The task is to find which of 10 films that contain zirconium has a density of states near the Fermi level of 1.21 states/eV per atom, within 0.04 states/eV per atom. We calculate the density of states near the Fermi level one candidate at a time with PBEsol in GPAW.

We already know the mean nearest-neighbour distance of each candidate from earlier calculations, listed here.

| candidate | crystal structure | film | mean nearest-neighbour distance (Å) |
|---|---|---|---|
| Na3Zr3Al2(0001) | – | 10 Å, Na at the surface | 2.96 |
| Zr3Ga2(100) | P4/mbm | 14.5 Å | 2.71 |
| ZrTaNbP3(10-10) | – | 10 Å, Zr at the surface | 2.53 |
| Zr3Hf3Al2(0001) | – | 10 Å, Hf at the surface | 2.97 |
| Zr3MoC4(010) | C2/m | 4.9 Å | 2.14 |
| ZrTiN2(110) | P4/mmm | 6.6 Å | 2.13 |
| ZrGe2(010) | Cmcm | 7.4 Å | 2.71 |
| ZrGe(100) | Pnma | 3.5 Å | 2.65 |
| Zr2Si(101) | I4/mcm | 6.2 Å | 2.70 |
| Zr5Ti3Nb2(100) | – | 8 Å, Nb at the surface | 2.81 |

Within films that contain zirconium, a larger mean nearest-neighbour distance mostly means a higher density of states near the Fermi level, as earlier results show. This trend steers the selection.

1. First, Zr3MoC4(010) yields 0.44 states/eV per atom.
2. That is too low, so the next candidate has a larger mean nearest-neighbour distance: Zr3Ga2(100), at 2.71 Å. It gives 1.21 states/eV per atom.

This crystal fits the target of 1.21 states/eV per atom, and the search stops here.